The target is an effective electron mass of 2.6 mₑ, with a tolerance of 0.1 mₑ, and the candidates are 11 sheets that contain tin. Their effective electron mass is calculated individually with rev-vdW-DF2 in VASP 6.6.1. From earlier calculations, the band gap of the candidates is as follows.

```
candidate	form	band gap (eV)
Ge5Sn3Se4S4	2 layers	0.378
SnS2	5 layers	1.266
GeSnSb4Te8	single layer	0.550
PtSnSe4	3 layers	0.367
Sn2SbS2I3	single layer	1.141
Sn4SeS3	single layer	0.958
ZnSnSeS	3 layers	0.990
MnSnP2S6	single layer	1.109
MgSnO2	single layer	1.908
V2Sn3O8	3 layers	2.037
SnSe2	4 layers	0.497
```

In earlier results for sheets that contain tin, the band gap and the effective electron mass mostly rise together, a larger band gap corresponding to a larger effective electron mass. This trend directs the search.

For ZnSnSeS, the first candidate, the calculation gives 0.5 mₑ. The value lies below the target. Choosing a larger band gap, the next candidate is MgSnO2 at 1.908 eV, giving 0.7 mₑ. Being below the target, the result points to a crystal with a larger band gap. For V2Sn3O8, with 2.037 eV, the calculation gives 2.5 mₑ. With this result the search among the crystals is complete, after three runs.